In this section I look for the biaxial strain in the (11-20) plane that brings the mean nearest-neighbour distance of Ga5Sb2As3 (R3m) to 2.519 Å, within 0.002 Å, with calculations done in VASP at the r2SCAN level. Only the settings 0, +1.2, +2.4 and +3.6 % were available for the runs.

At 0 %, the first calculation gives 2.502 Å. Physics gives a clear hint here: stretching a crystal usually moves its atoms apart. With the value too low, the next setting to try was +2.4 %, and it produced 2.535 Å.

According to a straight line through the last two points, the target lies at about +1.2 %. The nearest setting that can be used is +1.2 %, which gives 2.519 Å. This meets the target of 2.519 Å within the tolerance, which brought the search to an end.